Among 9 crystals of space group I-42d that contain tellurium, we looked for a crystal with a minimum optical phonon frequency of 44.89 cm⁻¹, within 1.00 cm⁻¹. Each candidate was calculated separately with PET-MAD-S 1.6 in UPET. Before the search began, we collected the volume per atom of each candidate from earlier calculations, as shown in the table.

```
candidate,volume per atom (Å³)
Ga2GeTe,26.4
Cu2TeS,20.8
ScCuTe2,30.3
TlCuTe2,31.4
YCuTe2,33.1
AgInTe2,34.1
NaAlTe2,33.8
InCuTe2,30.3
AlAgTe2,30.7
```

Earlier results for crystals of space group I-42d that contain tellurium showed that those with a larger volume per atom mostly had a lower minimum optical phonon frequency, and this guided the choice of candidates.

The calculation for the first candidate, AgInTe2, gave 27.12 cm⁻¹. With the result too low, we chose ScCuTe2, whose volume per atom of 30.3 Å³ was smaller. Its calculation gave 45.05 cm⁻¹. This was the crystal in question, found after two runs.